At which share of Pt replaced by Au does the volume per atom of Pt (fcc) reach 16.31 Å³, within 0.10 Å³? PET-OMAD-S calculations in UPET answer this. You can run the calculation at 0, 25, 50, 75 and 100 %, but at no other setting.

The run at 50 % comes first and returns 15.88 Å³. The value is too low, and with only one run the direction is open, so a second run is made at 75 %. Result: 16.37 Å³. The result is close enough to 16.31 Å³, and the search ends here.